**A target maximum zone-centre phonon frequency without LO shift among crystals that contain phosphorus**

A maximum zone-centre phonon frequency without LO shift of 713.16 cm⁻¹, within 20.00 cm⁻¹, is the target for a search among 16 crystals that contain phosphorus. Each candidate is calculated in turn with PBEsol in VASP 6.6.1.

The mean atomic mass is already known for each candidate and is listed below.

| candidate | structure | mean atomic mass (u) |
|---|---|---|
| In4Sb3P | P-43m | 106.9 |
| Al4As3P | Cm | 45.5 |
| In4AsP3 | P3m1 | 78.4 |
| Ca2PI | R-3m | 59.5 |
| Al4As2PN | R3m | 37.8 |
| HfTiPC | P4/mmm | 67.3 |
| In2AsP | R3m | 83.9 |
| LiNi2P2 | I4/mmm | 37.3 |
| In4SbP3 | I-42m | 84.2 |
| Sr3PN | Pm-3m | 61.6 |
| AlP | Pa-3 | 29.0 |
| GaIn5BiP5 | Pmm2 | 84.0 |
| Al2GaPN2 | Cm | 30.4 |
| Al2BP3 | P3m1 | 26.3 |
| MoP | WC type | 63.5 |
| CaMg2AsP | P3m1 | 38.9 |

Among crystals that contain phosphorus, a higher mean atomic mass has mostly gone with a lower maximum zone-centre phonon frequency without LO shift in earlier results. The choice of candidate is guided by this.

The search starts with LiNi2P2, which gives 498.42 cm⁻¹. As the last value lies below the target, Al2BP3, with a lower mean atomic mass of 26.3 u, follows. It yields 703.69 cm⁻¹. The crystal sought is thereby found, and no further candidates are examined.